The aim is to find the number of layers that brings the density of states near the Fermi level of IrAsI (P3m1) to 0.63 states/eV per atom, within 0.02 states/eV per atom. Each run is a PBE+D3(BJ) calculation in VASP 6.6.1. For reference, the available settings are 1, 2, 3 and 4 layers, and no others.

Starting at 4 layers, the calculation gives 0.53 states/eV per atom.

Since the first run already used the outermost setting and fell short, only one side of the range is left to try. With 2 layers, the value comes out at 0.62 states/eV per atom. The value is now close enough to 0.63 states/eV per atom, and the search ends after two runs.